The c-axis product of resistivity and mean free path of Al3Pt2 (P-3m1) should reach 27.58 ×10⁻¹⁶ Ω m², within 0.05 ×10⁻¹⁶ Ω m². The pressure needed for this is found by PBE calculations in VASP 6.6.1. The available settings are limited to 0, 4, 8, 12 and 16 GPa.

The first run, at 0 GPa, gives 27.71 ×10⁻¹⁶ Ω m².

With the value of the first run too high at the extreme setting, the search can proceed in one direction only. It continues with 4 GPa, giving 27.47 ×10⁻¹⁶ Ω m². No available setting reaches the target of 27.58 ×10⁻¹⁶ Ω m² within tolerance. The results for the neighbouring settings 0 GPa and 4 GPa bracket it, but neither is close enough. The closest is 4 GPa, with 27.47 ×10⁻¹⁶ Ω m², and a straight line between the two results reaches the target at about 2.2 GPa.